**Screening point defects in crystals that contain tantalum for a target maximum gap near the Fermi level**

Which of 13 point defects in crystals that contain tantalum has a maximum gap near the Fermi level of 2.36 eV, within 0.09 eV? The maximum gap near the Fermi level is calculated with PBEsol in Quantum ESPRESSO, one candidate at a time.

Values of distance to the site's neighbours for the candidates, taken from earlier calculations:

```
candidate,crystal structure,defect,mean distance to neighbours (Å)
ScTaSi2O8,I-4m2,"Sb-doped, cell of 36 atoms",1.9287
Ta3VO10,Amm2,10% N,1.9598
ScTaO4,I-4m2,"N-doped, cell of 30 atoms",2.1097
Y2TaNbO8,C2,"Ba-doped, cell of 24 atoms",2.5875
K3Ta2NbO9,P4/mmm,"F-doped, cell of 60 atoms",2.1750
YTaO4,P2_1,"La-doped, cell of 24 atoms",2.4166
KTaO3,cubic perovskite,25% Pb,2.7983
Li2TaNbO6,R3,"Pd-doped, cell of 40 atoms",2.3037
TaAlO4,P2/c,"Mo-doped, cell of 24 atoms",1.9742
NaLiTa2O6,R3,"Mo-doped, cell of 40 atoms",1.9428
LaTa3O9,C2/m,"Cl-doped, cell of 26 atoms",2.4258
Na2Ta4O11,R-3c,"Ag-doped, cell of 34 atoms",2.6268
TaNbV2O10,P4,10% N,1.7577
```

Among point defects in crystals that contain tantalum, those with a larger distance to the site's neighbours have mostly had a larger maximum gap near the Fermi level in earlier results, and the choice of candidates follows this.

For Pd-doped Li2TaNbO6, the first candidate, the maximum gap near the Fermi level is 0.87 eV. The result is too low, so KTaO3 with 25% Pb follows, with a larger distance to the site's neighbours of 2.7983 Å. It yields 2.42 eV. The value falls inside the tolerance, so the search stops with this crystal.